This entry searches for the thickness of a film with (11-20) faces at which the mean nearest-neighbour distance of Nb3VC2 (P3m1) is 2.085 Å, allowing 0.001 Å. PBE calculations in the unnamed code supply the values. The setup allows runs at 4.6, 6.2, 7.7 and 9.3 Å, with no settings in between or beyond these.

At 6.2 Å the result is 2.066 Å. The result lies below the target, and the direction is not yet known. A run at 4.6 Å gives 2.057 Å. That moved away from the target. Going the other way, to 7.7 Å, gives 2.075 Å. Closer, but not there yet. I continue to 9.3 Å and get 2.085 Å. With this result inside the tolerance, the search is complete after four runs.